Screening crystals of space group P4/mmm by elastic constant C44

We look for an elastic constant C44 of 64.8 GPa, to within 5.0 GPa, among 13 crystals of space group P4/mmm, calculating the candidates one by one with MACE-MPA-0 in MACE 0.3.16.

The following table summarises what earlier calculations tell us about the volume per atom of each candidate.

```
candidate,volume per atom (Å³)
Mn6ZnHgCN,12.126
Ge2TeSe,24.875
SrNb2PbO6,13.744
CoMoSi2,12.150
ScV4N5,15.334
Sr3Hf2TaO9,13.931
Ba2TaInO6,14.933
Ta3Al5W2,16.151
Ca2ZrTaO6,13.657
Sc2AlGaN4,10.546
GdTiSO2,14.690
Re2MoO9,13.843
Co3Ni,10.932
```

Earlier results for crystals of space group P4/mmm show that those with a larger volume per atom mostly have a lower elastic constant C44, and we use this to guide the choice. Our first choice is Ca2ZrTaO6. Its elastic constant C44 is 39.8 GPa. The value is too low. Mn6ZnHgCN has a smaller volume per atom, namely 12.126 Å³, so it comes next, giving 79.1 GPa. Drawing a straight line through the last two points, we expect the target at a volume per atom of roughly 12.683 Å³. CoMoSi2, with 12.150 Å³, is nearest among those left. Its result is 67.2 GPa. With this result inside the tolerance, the search has found its crystal after three runs.